This search runs through 10 crystals that contain zinc one at a time, calculating the bulk modulus with LDA in CP2K 2026.2, until one gives 72.8 GPa within 0.9 GPa. Each candidate has a mean nearest-neighbour distance from earlier calculations. These are listed below.

| candidate | mean nearest-neighbour distance (Å) |
|---|---|
| ZnCd2S3 (P3m1) | 2.40 |
| ZnPbTe2 (P6_3mc) | 2.71 |
| ZnHgTeSe (Pmm2) | 2.55 |
| ZnCdTeSe (P3m1) | 2.52 |
| Zn2TeSe (I-42d) | 2.48 |
| TiZnNi2 (Heusler) | 2.48 |
| ZnSeO4 (I4_1/a) | 1.72 |
| ZnHgS2 (P3m1) | 2.35 |
| ZnSnSb2 (I-42d) | 2.65 |
| Zn2CdSe3 (P3m1) | 2.45 |

Previous results on crystals that contain zinc indicate that the bulk modulus is mostly lower when the mean nearest-neighbour distance is larger. This trend directs the search.

1. For ZnSnSb2, the first candidate, the bulk modulus is 50.5 GPa.
2. This is too low, so the next candidate has a smaller mean nearest-neighbour distance: ZnHgTeSe, with 2.55 Å. It gives 56.2 GPa.
3. A straight line through the two latest results gives a mean nearest-neighbour distance of about 2.26 Å. ZnHgS2 comes nearest with 2.35 Å, and its result is 72.4 GPa.

The search ends with this crystal.